Among 15 crystals of space group R-3m that contain tellurium, one with a volume per atom of 28.572 Å³ within 0.400 Å³ is sought. Each candidate is calculated separately using PET-OMat-S in UPET.

The mean atomic mass of each candidate is already known and is listed below.

```
candidate   mean atomic mass (u)
VAgTe2                    103.50
Bi2TeSe                   156.13
GaAuTe2                   130.47
Sn2TeSe                   111.00
LiScTe2                    76.77
Pb5TeSe2S2                138.57
Cd5TeSe2S2                 91.17
TlSbTe2                   145.34
Pb2TeS                    143.51
AgSbTe2                   121.21
HgPb3Te4                  166.57
Sn2TeS                     99.27
GdScTe2                   114.35
Ge2TeS                     76.23
AgBiTe2                   143.01
```

Earlier results for crystals of space group R-3m that contain tellurium show that those with a higher mean atomic mass mostly have a larger volume per atom. This was used to guide the choice.

1. For the first candidate, TlSbTe2, the result is 34.990 Å³.
2. Too high a value calls for a lower mean atomic mass. The next candidate, Sn2TeS with 99.27 u, gives 28.678 Å³.

With this result the search is complete: this crystal is the one required.